## Setting the band gap of Ba2H3NO6 (P-62m) through the biaxial strain in the (0001) plane

Runs with GLLB-SC in GPAW are to find the biaxial strain in the (0001) plane at which the band gap of Ba2H3NO6 (P-62m) is 4.77 eV, within 0.02 eV. All structures had been relaxed with PBEsol before these calculations. Choice of setting is restricted to 0, +1.2, +2.4 and +3.6 %.

Start at 0 %, giving 4.33 eV. Value too low at the extreme setting of the first run. That leaves settings on one side only. Next: +1.2 %, giving 4.47 eV. A straight line through the last two runs reaches the target near +3.8 %. The nearest available setting is +3.6 %, which gives 4.76 eV. That meets the target of 4.77 eV within tolerance after three runs. Search complete.